Calculations with SevenNet-l3i5, performed in SevenNet 0.13.0, are used to determine the share of Si replaced by Ge at which CdSiAsP (Cc) attains a volume per atom of 24.06 Å³, to within 0.07 Å³. The set of settings at which calculations were possible is limited to 0, 25, 50, 75 and 100 %.

At 75 %, the initial run yields 24.39 Å³.

This value is too high. Since a single run does not indicate in which direction to proceed, a second calculation is made at 50 %, which yields 24.04 Å³. This lies within the tolerance around the target of 24.06 Å³, and the search ends after two runs.